A target surface energy among films with (100) faces that contain fluorine

Which of 16 films with (100) faces that contain fluorine has a surface energy of 0.140 J/m², to within 0.020 J/m²? The surface energy is calculated with PBEsol in Quantum ESPRESSO 7.5, one candidate at a time.

The mean nearest-neighbour distance of every candidate is already known from earlier calculations. The values are these.

```
candidate          crystal structure    film  mean nearest-neighbour distance (Å)
Ba2Mn2Se2OF2(100)             I4/mmm   8.5 Å                                 2.36
SrBrF(100)                    P4/nmm   8.4 Å                                 2.63
Cs2IF(100)                    P4/mbm   4.4 Å                                 3.00
PdF4(100)                     I4_1md   9.9 Å                                 1.90
CaCdF4(100)                     C2/m   6.2 Å                                 2.32
BaIF(100)                     P4/nmm   9.2 Å                                 2.87
MgFeF4(100)                     Cmmm  10.0 Å                                 1.98
YTeF(100)                     P4/nmm  12.2 Å                                 2.52
MnZnCl2F2(100)                  Cmmm  13.6 Å                                 2.14
InCuF4(100)                     C2/m  13.7 Å                                 2.02
AlFeF5(100)                     Immm   9.0 Å                                 1.81
Cd2HgF6(100)                    Immm   3.8 Å                                 2.26
SrZnNF(100)                   P4/nmm   3.7 Å                                 2.19
BaLiTeF(100)                  P4/nmm   4.5 Å                                 2.58
ZnCdF4(100)                     Cmmm  13.9 Å                                 2.05
NaMgF3(100)                     Pnma   5.5 Å                                 1.99
```

Among films with (100) faces that contain fluorine, a larger mean nearest-neighbour distance has mostly gone with a lower surface energy in earlier results. The search uses this as a guide, within films with (100) faces that contain fluorine.

1. First candidate: YTeF(100). It gives 0.667 J/m².
2. Above the target, so the search moves to a larger mean nearest-neighbour distance. Cs2IF(100), with 3.00 Å, gives 0.132 J/m².

The crystal matches the target of 0.140 J/m², so no further crystals need checking.